For 12 crystals that contain selenium, the minimum direct gap is computed one by one with G0W0@PBE using VASP 6.6.1, until a value of 1.51 eV within 0.10 eV is found. The calculations were performed on structures previously relaxed at the LDA level.

The candidates are listed below together with their known mean atomic mass.

```
candidate            mean atomic mass (u)
Zn3CdSe3S (R3m)                      72.2
ZnSe (wurtzite)                      72.2
InTlSe2 (I4/mcm)                    119.3
K2Se3 (Cmc2_1)                       63.0
ZnCdTeSe (Pmm2)                      96.1
MgZn2Se3 (P3m1)                      65.3
LiAlSe2 (R-3m)                       48.0
ZrHfSe4 (P-4m2)                      97.6
GaTlSe2 (I4/mcm)                    108.0
BaSe (rock salt)                    108.2
Be3CdSe3S (R3m)                      51.1
K2Se (antifluorite)                  52.4
```

The choice is guided by earlier results for crystals that contain selenium, in which the minimum direct gap is mostly smaller where the mean atomic mass is higher.

The first crystal calculated is GaTlSe2, with a minimum direct gap of 0.81 eV.

The value falls short of the target. Next, ZnCdTeSe is chosen for its lower mean atomic mass (96.1 u), and 1.44 eV is obtained.

The crystal sought is ZnCdTeSe, with a value of 1.44 eV.